### Looking through crystals of space group R3 for the right band gap

Among 12 crystals of space group R3, we are looking for a band gap of 1.21 eV, within 0.09 eV, calculating one candidate after another with revTPSS in VASP. Before these calculations, we relaxed all structures with PBE.

Below is the mean atomic mass for every candidate, known before the search starts.

| candidate | mean atomic mass (u) |
|---|---|
| NaLiTaNbO6 | 40.0 |
| Li2NbSbO6 | 32.5 |
| CsNiP3O9 | 30.6 |
| Li2WSnO6 | 41.2 |
| LiTaNbHO6 | 37.8 |
| AlFe2BiO6 | 44.4 |
| Li2SnTeO6 | 35.6 |
| AlFeBi2O6 | 59.7 |
| InFe2BiO6 | 53.1 |
| Li2GeTeO6 | 31.0 |
| Li2PbTeO6 | 44.5 |
| ScGa2InO6 | 39.5 |

Among crystals of space group R3, a higher mean atomic mass has mostly gone with a smaller band gap in earlier results, so that is our guide here.

1. Our first calculation, for Li2GeTeO6, gives 1.93 eV.
2. To bring the value down to the target, we chose a crystal with a higher mean atomic mass, namely LiTaNbHO6 at 37.8 u. The result is 3.72 eV.
3. Contrary to the rule of thumb, LiTaNbHO6 took us further from the target. Clearly the mean atomic mass doesn't decide everything, and the search goes on. To bring the value down to the target, we chose a crystal with a higher mean atomic mass, namely AlFeBi2O6 at 59.7 u. The result is 1.23 eV.

With that, we have found the crystal we wanted, and no further candidates need checking.